## Screening crystals that contain phosphorus to match a target minimum direct gap

In this example we had 12 crystals that contain phosphorus and wanted to find one with a minimum direct gap of 5.69 eV, within 0.20 eV. We calculated the minimum direct gap with PBE in CP2K 2026.2, one candidate at a time. Before these calculations, the crystal structures had been relaxed with PBEsol. Before starting, we collected the known mean atomic mass of each candidate in a table.

| candidate | structure | mean atomic mass (u) |
|---|---|---|
| Ga3P2N | Imm2 | 47.5 |
| Al2AsP | P3m1 | 40.0 |
| AlGa4P5 | I-4 | 46.1 |
| AlPO4 | P-42_1m | 20.3 |
| GaB4P2N3 | R3m | 21.7 |
| YPO4 | I4_1/amd | 30.6 |
| Al4GaInP6 | P3m1 | 39.9 |
| Mg2P2O7 | C2/m | 20.2 |
| NaAg2PS4 | I-42m | 49.7 |
| AlGa4In2P7 | Imm2 | 53.7 |
| Al2In3SbP4 | Cm | 64.4 |
| Ga2In3AsP4 | Imm2 | 68.3 |

Our choice was guided by earlier results for crystals that contain phosphorus. In those, a higher mean atomic mass had mostly come with a smaller minimum direct gap.

We began with AlGa4In2P7 and obtained a minimum direct gap of 1.35 eV. The last value was too low, so we looked for a lower mean atomic mass. With 20.2 u, Mg2P2O7 fit, and it gave 5.66 eV. That was close enough, and we had found the crystal we were after.